At which biaxial strain in the (001) plane does the density of Si8GeC7 (Pm) come to 3.427 g/cm³, within a tolerance of 0.006 g/cm³? To answer this, a series of PBE calculations was run in GPAW. Calculations are available only at -1, -0.5, 0, +0.5 and +1 %, so the answer can be given only in terms of these settings.

At 0 %, the initial run produces 3.400 g/cm³. The value obtained so far is too low, and since stretching a crystal usually lowers its density, the next run was placed at −0.5 %, which gave 3.429 g/cm³.

With this value inside the tolerance, the search is complete, having taken two runs in total. By interpolation between the runs, a value of exactly 3.427 g/cm³ corresponds to a setting of about −0.466 %.